Using MACE with MACE-MPA-0, we look for the share of Se replaced by S at which the density of Li2Se (antifluorite) comes to 1.919 g/cm³, to within 0.060 g/cm³. At settings other than 0, 25, 50, 75 and 100 %, no runs can be done.

A first calculation at 50 % returns 2.255 g/cm³. Since the value is too high and a single run cannot tell the direction, 25 % is tried next, giving 2.531 g/cm³. Drawing a straight line through the last two points puts the target near 80 %, so 75 % comes next and gives 1.953 g/cm³. The target of 1.919 g/cm³ is met within the tolerance, and the search is complete after three runs.

Below, the runs appear in the sequence in which they were carried out.

```
share replaced (%)  density (g/cm³)
50                            2.255
25                            2.531
75                            1.953
```